We want the biaxial strain in the (10-10) plane at which the volume per atom of Si3Ge (P3m1) comes to 21.82 Å³, give or take 0.06 Å³. Calculations with PET-OMat-S in UPET should tell us. We can run the calculations at -2, -1, 0, +1 and +2 % and at no other settings.

We start at 0 % and get 21.15 Å³.

So far the result is too low. We know that stretching a crystal usually gives it more volume, so that points to +2 % as the next setting. It gives 21.81 Å³.

Close enough to the target of 21.82 Å³, so we are done after two runs.